**Finding the biaxial strain in the (0001) plane at which Lu (hcp) reaches a target density**

Task: find the biaxial strain in the (0001) plane that gave Lu (hcp) a density of 9.666 g/cm³, to within 0.020 g/cm³. The calculations were done with r2SCAN in VASP. Calculations were limited to the settings 0, +1, +2 and +3 %.

A first run was made at +1 %. It gave 9.811 g/cm³. The result so far was too high. Since stretching a crystal usually lowers its density, the next run used +2 %, which gave 9.661 g/cm³. The value was within the tolerance of the target, which ended the search.